The aim is to find the strain along [100] under uniaxial stress at which Zr2HfGeO8 (P1) has a uniaxial stress of -1.80 GPa, within 0.30 GPa. Each run is a PET-MAD-S 1.6 calculation in UPET 0.3.1. The choice of setting is restricted to -1.5, -0.75, +0.75 and +1.5 %.

The first run, at +1.5 %, gives 3.36 GPa. Because more stretching needs more tensile stress, a value that is too high calls for a move toward -0.75 %. That run gives -1.63 GPa. This is within the tolerance, and the search ends after two runs.